### Tuning the band gap of Zn4CdTe5 (I-4m2) through the pressure

We searched for the pressure that gave Zn4CdTe5 (I-4m2) a band gap of 1.35 eV, within 0.02 eV. The calculations used PBEsol in VASP. Runs were possible only at 0, 2, 4 and 6 GPa.

A first run at 0 GPa came out at 1.04 eV. The first run sat at the edge of the available settings, and its value came out too low. That left one side to search. 4 GPa came next and gave 1.35 eV. This lay within the tolerance of the target, so we stopped.